Find which of 11 crystals that contain gallium has a transverse speed of sound within 0.1 km/s of 3.6 km/s. Each candidate is calculated in turn, using MACE-MPA-0 in MACE 0.3.16.

The candidates and their mean nearest-neighbour distances, as found in earlier calculations, are given in the table.

| candidate | structure | mean nearest-neighbour distance (Å) |
|---|---|---|
| Li4AlGa3O8 | C2 | 1.863 |
| GaInCu2O4 | P2/m | 1.919 |
| AlGa3PN3 | P3m1 | 2.001 |
| AlGa2InSe6 | Cm | 2.492 |
| Al2Ga2Sb2PN | P2 | 2.212 |
| AlGa3SbAs3 | Amm2 | 2.508 |
| Sr2GaSbO6 | P4/mmm | 2.118 |
| AlGaBi2 | Cm | 2.769 |
| LiMg2Ga | Heusler | 2.886 |
| AlGaInSbAs2 | C2 | 2.560 |
| AlGa6InO12 | P1 | 1.879 |

Among crystals that contain gallium, a larger mean nearest-neighbour distance has mostly gone with a lower transverse speed of sound in earlier results, and we use this to choose.

The first candidate is AlGaBi2. Its transverse speed of sound comes out at 1.6 km/s.

Since the value falls short of the target, we choose a smaller mean nearest-neighbour distance: Li4AlGa3O8 (1.863 Å), which gives 3.6 km/s.

The result agrees with the target of 3.6 km/s within the tolerance, so this is the crystal sought.